Which of 9 films that contain bismuth has a surface energy of 0.367 J/m², within 0.020 J/m²? The surface energy is determined for one candidate at a time with the unnamed plane-wave code using PBEsol.

For each of the candidates, the mean nearest-neighbour distance has already been calculated in earlier work, and these values are collected in the table below.

| candidate | crystal structure | film | mean nearest-neighbour distance (Å) |
|---|---|---|---|
| SrBiSbO6(11-20) | P312 | 10.9 Å | 2.041 |
| AgPtBi2(10-10) | P-3m1 | 7.7 Å | 2.776 |
| Na3Bi(0001) | P6_3/mmc | 8.4 Å | 3.283 |
| Ba2FeBiO6(110) | Fm-3m | 8.7 Å | 2.085 |
| Ca4Bi2O(100) | I4/mmm | 11.7 Å | 2.669 |
| La2BiTe(101) | I4_1/amd | 11.6 Å | 3.136 |
| AlGaBi2(11-20) | P3m1 | 4.5 Å | 2.704 |
| SnBi(001) | Cmce | 13.0 Å | 3.098 |
| Bi2Se(10-10) | P-3m1 | 7.2 Å | 2.854 |

Among films that contain bismuth, earlier results indicate that a larger mean nearest-neighbour distance mostly goes together with a lower surface energy, which served as a guide in selecting the next candidate. Calculated first, SnBi(001) has a surface energy of 0.442 J/m². As the result exceeds the target, the search turns to a crystal with a larger mean nearest-neighbour distance, namely Na3Bi(0001) (3.283 Å), and obtains 0.363 J/m². The crystal thus satisfies the requirement, and the search concluded after two runs.